Calculations with PBEsol in VASP 6.6.1 are used to find the pressure at which Pb6SeS5 (C2/m) has a lattice parameter b of 5.822 Å, within 0.010 Å. Runs are restricted to 0, 2, 4 and 8 GPa.

A first run is made at 0 GPa and gives 5.936 Å. Because pressure usually shortens the lattice parameters, and the value so far is too high, the search was moved to 4 GPa. A value of 5.819 Å was found. The target of 5.822 Å is thereby met within the tolerance. No further runs are needed. Interpolation between the runs places exactly 5.822 Å at about 3.90 GPa.